The goal is a density of 2.853 g/cm³ for Si2GeO6 (C222), within 0.010 g/cm³. We look for the pressure that gives it. The runs use PBEsol in VASP. There are runs at 0, 2.5, 5, 7.5 and 10 GPa. Those are the only settings we can use.

First try: 0 GPa. That gives 2.830 g/cm³.

The value came out too low. What we know is that pressure raises the density. So 2.5 GPa is the sensible next step. It gives 2.890 g/cm³. The search ends without a match. The results for 0 GPa and 2.5 GPa lie on either side of 2.853 g/cm³. These settings are neighbours, and neither is within the tolerance. 0 GPa is closest, with 2.830 g/cm³. Between them, a straight line crosses the target at about 1.0 GPa.